## Search for a target maximum zone-centre phonon frequency without LO shift among crystals of two elements

Which of 12 crystals of two elements has a maximum zone-centre phonon frequency without LO shift of 198 cm⁻¹, within 20 cm⁻¹? The maximum zone-centre phonon frequency without LO shift is calculated with PBEsol in SIESTA, one candidate at a time. Below is the mean nearest-neighbour distance of each candidate, taken from earlier calculations.

| candidate | structure | mean nearest-neighbour distance (Å) |
|---|---|---|
| GaSb | rock salt | 2.868 |
| AuPt7 | Fm-3m | 2.786 |
| NiAs2 | Pnnm | 2.342 |
| NaSb | Fd-3m | 3.289 |
| CoNi3 | C2/m | 2.440 |
| HfW2 | cubic Laves | 2.823 |
| BN | wurtzite | 1.566 |
| HfN | rock salt | 2.253 |
| ScAg | CsCl type | 2.925 |
| MgPd | CsCl type | 2.728 |
| YB2 | P6/mmm | 2.159 |
| CdSe | wurtzite | 2.643 |

Among crystals of two elements, a larger mean nearest-neighbour distance has mostly gone with a lower maximum zone-centre phonon frequency without LO shift in earlier results. The search uses this to pick the next candidate.

MgPd comes first and gives a maximum zone-centre phonon frequency without LO shift of 247 cm⁻¹. With the value too high, the next candidate is AuPt7, with a larger mean nearest-neighbour distance (2.786 Å). It yields 204 cm⁻¹. This is the crystal sought. The search took two runs.